This section locates, by LDA calculations in Quantum ESPRESSO, the pressure for which the lattice parameter c of MgGeO3 (R-3) equals 13.286 Å within 0.020 Å. Calculations are available only at 0, 4, 8 and 12 GPa.

The first run, at 0 GPa, gives 13.612 Å.

It is known that pressure usually shortens the lattice parameters. As the result was too high, the search moved to 4 GPa and obtained 13.491 Å.

A straight line through the last two runs reaches the target at about 10.8 GPa. The nearest available setting, 12 GPa, gives 13.279 Å.

The target of 13.286 Å is thus met within the tolerance, and the search stops here.